I looked for the share of Te replaced by S at which the maximum zone-centre vibration frequency of SnPb4Te4Se (Imm2) comes to 182.6 cm⁻¹, within 2.0 cm⁻¹, using PET-MAD-S 1.6 in UPET. Settings other than 25, 50, 75 and 100 % cannot be run.

The first run, at 50 %, gives 192.7 cm⁻¹. Too high. One point does not tell which way to move, so the next run is at 75 % and gives 216.2 cm⁻¹. That moved away from the target. Going to the other side, at 25 %, gives 181.8 cm⁻¹. This lies within the tolerance of the target, which ends the search.